## Locating a given volume per atom among crystals that contain yttrium

Calculations with r2SCAN in VASP 6.6.1 are used to find, among 11 crystals that contain yttrium, one whose volume per atom equals 18.31 Å³ within 0.30 Å³. One candidate is calculated at a time. The mean atomic mass of each candidate is already known and is listed below.

| candidate | mean atomic mass (u) |
|---|---|
| YScAlN3 (P3m1) | 34 |
| YTaSiGe (Pmc2_1) | 93 |
| YOF (R-3m) | 41 |
| YSc3Al2N6 (P3m1) | 30 |
| Y3NbO7 (Cmmm) | 43 |
| LaYO3 (Cm) | 55 |
| Y6ScGaN8 (R-3m) | 48 |
| YInSi2O7 (C2) | 34 |
| YBi (CsCl type) | 149 |
| Na3YF6 (Fm-3m) | 27 |
| Y2GaInN4 (Pm) | 52 |

For crystals that contain yttrium, earlier results indicate that mean atomic mass and volume per atom mostly rise together. Candidates with a higher mean atomic mass are therefore expected to have a larger volume per atom. The first calculation, for Y3NbO7, yields 13.43 Å³. Since the result is below target, YTaSiGe is chosen for its higher mean atomic mass of 93 u. It gives 18.33 Å³. The search therefore ends with this crystal, having required two runs in total.